Screening crystals of space group P-6m2 by effective hole mass

Which of 11 crystals of space group P-6m2 has an effective hole mass of 2.99 mₑ, within 0.08 mₑ? The effective hole mass is calculated for one candidate at a time with r2SCAN in GPAW. The minimum direct gap of every candidate is known from earlier calculations and listed below.

| candidate | minimum direct gap (eV) |
|---|---|
| Ca3Te2Se | 2.934 |
| MgPbSeS | 1.422 |
| SiC | 3.195 |
| Mg5ZnO6 | 3.501 |
| Ca2PBr | 1.783 |
| CaZnO2 | 1.744 |
| Ca3ZnO4 | 2.841 |
| Y2BeP2S | 1.746 |
| Sc2BeP2S | 1.475 |
| KCa4AsO3 | 1.934 |
| BeIn2P2S | 0.782 |

Among crystals of space group P-6m2, a larger minimum direct gap has mostly gone with a larger effective hole mass in earlier results, and the search uses this.

For MgPbSeS, the first candidate, the calculated effective hole mass is 0.34 mₑ. Since the value falls short of the target, we pick Mg5ZnO6, with a larger minimum direct gap of 3.501 eV. Its result is 2.96 mₑ. This is the crystal the search was looking for. It took two runs.